This search seeks the biaxial strain in the (001) plane at which the minimum direct gap of BiSbO4 (Cmmm) equals 2.97 eV within 0.01 eV, computed with HSE06@PBE in GPAW. All crystal structures had been relaxed with PBEsol prior to these calculations. Calculations are available only at -1.6, -0.8, 0, +0.8 and +1.6 %.

The first run, at 0 %, gives 2.93 eV. Too low, but the trend is not yet known. A second run at −0.8 % yields 2.88 eV. Linear estimation puts the target at about +0.64 %. The nearest setting available is +0.8 %, giving 2.97 eV. The result lies within tolerance, so the search stops after three runs.